For Ga2SbP (P-4m2), we seek the share of Ga replaced by In giving a lattice parameter c of 6.102 Å, with a tolerance of 0.020 Å, from PBEsol calculations carried out in VASP. Calculations are available only at 0, 25, 50, 75 and 100 %.

Starting at 100 %, we obtain 6.223 Å. Because the first run, at the end of the range, produced a value above the target, the search continued on the only side left. The run at 50 % gave 6.038 Å.

A straight line through the two most recent points meets the target near 67 %. The run at 75 %, the nearest possible setting, yields 6.107 Å. With this, the search for 6.102 Å is complete after three runs.

The table below lists every run described above, in chronological order.

| share replaced (%) | c (Å) |
|---|---|
| 100 | 6.223 |
| 50 | 6.038 |
| 75 | 6.107 |